Among 11 crystals that contain sulfur, one with a density of 4.580 g/cm³, within 0.200 g/cm³, is wanted. The calculations are done with WC in GPAW 26.7.0, candidate by candidate. We already have the mean atomic mass for all candidates, as listed below.

| candidate | structure | mean atomic mass (u) |
|---|---|---|
| SnPb2S3 | Immm | 104.88 |
| Zn2SeS | P-4m2 | 60.45 |
| TiSF2 | P4/mmm | 29.48 |
| Sr3SO2 | P-3m1 | 54.49 |
| WS3 | ReO3 type | 70.00 |
| Be3CdS4 | P3m1 | 33.46 |
| Cd4TeSeS2 | Pm | 90.04 |
| Hg2TeS | P3m1 | 140.21 |
| Na2Mg3P2S | P4/mmm | 26.61 |
| Li2Ga2Se3S | C2 | 52.79 |
| Cd3HgSe2S2 | P3m1 | 94.99 |

For crystals that contain sulfur, a higher mean atomic mass has mostly gone together with a higher density in earlier results, and this helps us decide which candidate to try. The first candidate is TiSF2, with a density of 2.812 g/cm³. The value falls short of the target, so we go to a higher mean atomic mass. For WS3 (mean atomic mass 70.00 u), the result is 4.637 g/cm³. That is close enough to 4.580 g/cm³, and the search among the crystals is complete.